Among 12 films with (010) faces, one with an ionisation energy of 4.68 eV is sought. The tolerance is 0.07 eV. Candidates are calculated one after the other with PBEsol in GPAW 26.7.0.

For each candidate, the band gap is known from previous calculations. The table collects these values.

```
candidate,crystal structure,film,band gap (eV)
NaAgH2F4(010),C2/m,7.0 Å,2.8
Ga2In2SbAs3(010),Cm,4.2 Å,1.4
PbF2(010),Pnma,3.9 Å,4.6
In3SbAsP(010),Imm2,10.9 Å,0.5
Ca2CuO3(010),Immm,7.6 Å,0.6
Na2MnCl4(010),Pbam,5.9 Å,1.8
Si2Ge3Sn(010),Cm,"6.1 Å, H-capped",1.3
Si2CSO(010),Cc,12.3 Å,2.0
RbK5Cl6(010),C2/m,20.0 Å,4.4
AgAuSe2(010),–,"8 Å, Ag at the surface",0.2
Pb5SeS4(010),Immm,8.9 Å,0.8
Na2Zn2S3(010),P2_1/c,3.5 Å,2.6
```

The candidates are films with (010) faces. For such films with (010) faces, earlier results link a larger band gap with a higher ionisation energy in most cases. The choice relies on this link.

First candidate: RbK5Cl6(010). The calculation gives 5.84 eV.

That is too high. The next candidate has a smaller band gap. It is Na2Zn2S3(010), with a band gap of 2.6 eV. It gives 4.78 eV.

Too high. The next pick is Si2CSO(010), whose band gap is smaller, at 2.0 eV. The result is 6.11 eV.

For Si2CSO(010), the value went the wrong way. The rule of thumb failed here. The band gap alone does not decide. The search continues. As the result lies above the target, AgAuSe2(010) is chosen next for its smaller band gap of 0.2 eV. It yields 4.54 eV.

The last two results suggest, on a straight line, a band gap of about 0.4 eV. The nearest candidate still open is In3SbAsP(010) (0.5 eV). Its result is 4.67 eV.

This crystal is the one sought. The search ends.